### Tuning the density of V2TeO2 (I4_1md) by pressure

The target is a density of 6.40 g/cm³ for V2TeO2 (I4_1md), with a tolerance of 0.07 g/cm³. We vary the pressure and compute each setting with PBEsol in VASP 6.6.1. The setup permits runs at 0, 5, 10 and 15 GPa. No intermediate or further settings enter the calculation.

At 0 GPa, the first calculation yields 5.70 g/cm³. The current value is too low. Since pressure raises the density, the search moves to 10 GPa, which gives 6.78 g/cm³.

A straight line through the last two runs reaches the target at about 6.5 GPa. The nearest available setting is 5 GPa, and it gives 6.41 g/cm³. That meets the tolerance, so no further run is needed.